This example searches 12 films that contain tungsten for a density of states near the Fermi level of 0.80 states/eV per atom, within 0.02 states/eV per atom. Using Quantum ESPRESSO with PBEsol, we calculate the candidates one by one. The table below lists the mean nearest-neighbour distance of each candidate, taken from earlier calculations.

| candidate | crystal structure | film | mean nearest-neighbour distance (Å) |
|---|---|---|---|
| Ta3WN4(100) | Imm2 | 5.8 Å | 2.0880 |
| WP(100) | Pnma | 5.7 Å | 2.4236 |
| Cs2WCl6(110) | Fm-3m | 3.6 Å | 2.5931 |
| TiWSi2(100) | Imm2 | 7.7 Å | 2.5127 |
| Ta2W2Mo3(110) | C2/m | 4.4 Å | 2.5105 |
| CoW3Mo(100) | – | 13 Å, Co at the surface | 2.5186 |
| Co2W2BP(010) | Pmn2_1 | 17.5 Å | 2.2159 |
| Nb2Al3W3(100) | – | 8 Å, W at the surface | 2.6905 |
| W3Mo2(110) | C2/m | 8.4 Å | 2.5877 |
| WMo2N3(11-20) | P-6m2 | 8.5 Å | 2.0981 |
| TaW(010) | – | 9 Å, Ta at the surface | 2.7210 |
| TaW2C3(11-20) | P-6m2 | 8.8 Å | 2.1171 |

For films that contain tungsten, a larger mean nearest-neighbour distance has mostly gone together with a higher density of states near the Fermi level in earlier results. We use this to decide which candidate to try. The search starts with Nb2Al3W3(100), which gives 0.75 states/eV per atom. That is too low, so the next candidate should have a larger mean nearest-neighbour distance: TaW(010), at 2.7210 Å. It gives 0.79 states/eV per atom. Since the result lies within the tolerance of the target, this is the crystal we were searching for.